The biaxial strain in the (0001) plane required for Al2Ga6AsP7 (P3m1) to have a mean nearest-neighbour distance of 2.365 Å, within a tolerance of 0.001 Å, is found through a series of PBEsol calculations in VASP. Calculations are available only at the settings 0, +0.75, +1.5 and +2.25 %.

At +1.5 %, the initial run gives 2.375 Å.

Physical reasoning fixes the next step. The present value is too high, and stretching a crystal usually moves its atoms apart, so the search continues with 0 %, giving 2.365 Å. This value lies within the tolerance of the target, so the search stops here.